Matching a change in volume per atom within point defects in crystals that contain tantalum

Target: a change in volume per atom of 1.8 % ± 0.1 %, among 10 point defects in crystals that contain tantalum. Each change in volume per atom is calculated individually with r2SCAN+D3(BJ) in VASP. For each candidate, the distance to the site's neighbours is already known from previous calculations:

```
candidate   crystal structure                      defect  mean distance to neighbours (Å)
TaNbTe2SeS               P3m1   N-doped, cell of 36 atoms                           2.0303
TaMo3S8                 P-6m2                     4.17% N                           2.0168
Ta2Mo2Se7S               P3m1                    4.76% As                           2.5223
TaWSeS3                  P3m1                    5.56% Sb                           2.8872
Ta2Se3S                  P3m1   I-doped, cell of 24 atoms                           2.8610
ZrHfTa2Se8               P2/m                    12.5% As                           2.6067
TaMoSe3S                 P3m1   P-doped, cell of 24 atoms                           2.4308
Ta2W2TeSe7                 Cm   I-doped, cell of 24 atoms                           2.7847
TaW3Te2S6                P3m1   I-doped, cell of 36 atoms                           3.1240
TaMoSe2S2               P-6m2  Nb-doped, cell of 24 atoms                           2.4681
```

The choice of candidate follows a trend seen in earlier results for point defects in crystals that contain tantalum: a larger distance to the site's neighbours mostly comes with a larger change in volume per atom.

First, P-doped TaMoSe3S is calculated, giving a change in volume per atom of 0.3 %.

Too low. The next candidate, TaWSeS3 with 5.56% Sb, has a larger distance to the site's neighbours of 2.8872 Å and gives 1.8 %.

With this result, the sought crystal is found and the search is complete.